To find which of 9 crystals of space group P3m1 that contain nitrogen reaches an elastic constant C11 of 48 GPa within 10 GPa, calculations with PET-OMAD-S in UPET are made candidate by candidate.

The formation energy of each candidate is known from earlier calculations and is listed below.

| candidate | formation energy (eV/atom) |
|---|---|
| YScN2 | -1.792 |
| NbVN2 | -0.928 |
| HfTa2CN2 | -1.198 |
| Ga3AsPN | -0.188 |
| HfTiTaN3 | -1.668 |
| Ga3In2AsN6 | -0.070 |
| RbAu3IN | 0.127 |
| Al3Ga2BN6 | -0.994 |
| Al3AsPN | -0.495 |

Since earlier results for crystals of space group P3m1 that contain nitrogen show a higher formation energy mostly going with a lower elastic constant C11, the candidates are chosen accordingly. First comes HfTiTaN3, with an elastic constant C11 of 445 GPa. Too high a result calls for a higher formation energy, and Ga3In2AsN6, with -0.070 eV/atom, gives 200 GPa. Next, because the value is too high, comes RbAu3IN, whose formation energy of 0.127 eV/atom is higher. Its result is 48 GPa. Since this is within the tolerance of the target value, this crystal is the one that was looked for, found after three runs.